**A target mean nearest-neighbour distance among crystals that contain magnesium**

This search looks through 11 crystals that contain magnesium for a mean nearest-neighbour distance of 3.06 Å, within 0.05 Å. I ran PBE calculations in VASP 6.6.1 for one candidate after another.

The table below lists the mean atomic mass of each candidate, which was already known.

| candidate | structure | mean atomic mass (u) |
|---|---|---|
| MgAgP | Pnma | 54.38 |
| MgCd2 | cubic Laves | 83.04 |
| MgIn2GeO6 | P-6m2 | 42.26 |
| MgZn2S3 | P3m1 | 41.87 |
| SrMgTi2O6 | I4mm | 30.37 |
| Mg3ZnTe4 | Pm-3m | 81.09 |
| MgBi2 | P6/mmm | 147.42 |
| Mg3CdO4 | Pm-3m | 31.17 |
| Mg3CdTe2Se2 | Cmm2 | 74.81 |
| Mg3ScAg4 | P4/mmm | 68.67 |
| Mg3Sc | Cu3Au type | 29.47 |

For crystals that contain magnesium, earlier results show that a higher mean atomic mass mostly goes with a larger mean nearest-neighbour distance, and I choose the next candidate on that basis. I began with MgZn2S3, whose mean nearest-neighbour distance I calculated as 2.38 Å. To bring the value up, I picked MgCd2, with a higher mean atomic mass (83.04 u), and got 3.06 Å. For MgCd2 I obtained 3.06 Å, which meets the target. In total I needed two runs.